The target is a transverse strain of 1.0 % for ZrTiO4 (I-4m2), with a tolerance of 0.1 %. The setting varied is the strain along [001] under uniaxial stress. Each run uses PBE in VASP. Calculations are available only at -3, -1.5, +1.5 and +3 %.

The search starts at +3 %. The result is -1.0 %. A result that is too low calls for a change of setting. The change is chosen because a crystal that is stretched in one direction usually shrinks across it. +1.5 % is taken next. It yields -0.5 %. The last two runs define a straight line. It meets the target at about -3.0 %. The next run is at -3 %, the nearest available setting, and gives 0.9 %. The result matches the target of 1.0 % within the tolerance. No further run is needed.

For reference, the following table gives every run in the order in which it was made.

| strain (%) | transverse strain (%) |
|---|---|
| 3 | -1.0 |
| 1.5 | -0.5 |
| -3 | 0.9 |